## A target effective electron mass among crystals of three elements

Which of 15 crystals of three elements has an effective electron mass of 0.28 mₑ, within 0.02 mₑ? We calculate the effective electron mass for one candidate at a time, with PBE in GPAW. rev-vdW-DF2 provides the relaxed structures. The calculations here start from them. Earlier calculations give the minimum direct gap of each candidate. The table lists them.

| candidate | minimum direct gap (eV) |
|---|---|
| Ge2IN (Pmn2_1) | 1.0 |
| Al2PN (P-6m2) | 0.9 |
| Sc2Ge2Te5 (P-3m1) | 0.8 |
| MgGeO2 (Cmc2_1) | 2.4 |
| MoTeSe (P6_3mc) | 1.2 |
| B2PN (P-6m2) | 0.5 |
| Ge2Sb2S5 (P-3m1) | 0.4 |
| GePSe3 (C2/m) | 0.9 |
| CdGe2Cl6 (P-3m1) | 2.8 |
| CdPbCl4 (P2/m) | 3.6 |
| CdGe2Br6 (P-3m1) | 2.3 |
| GeSnS2 (Pmc2_1) | 1.2 |
| Ge2NCl (Pmn2_1) | 1.0 |
| Ge3SnBr8 (P-6m2) | 2.2 |
| Na2ICl (Amm2) | 3.3 |

Among crystals of three elements, a larger minimum direct gap mostly goes with a larger effective electron mass, as earlier results show. This guides our next pick. The first candidate is Ge3SnBr8. Its effective electron mass comes out as 1.29 mₑ. This is too high. So we pick a crystal with a smaller minimum direct gap: Ge2Sb2S5, with 0.4 eV. It gives 0.22 mₑ. Fit a straight line to the last two results. The target sits at a minimum direct gap of about 0.5 eV. B2PN, with 0.5 eV, is the best match left and yields 0.28 mₑ. That matches the target of 0.28 mₑ, and we stop here after three runs.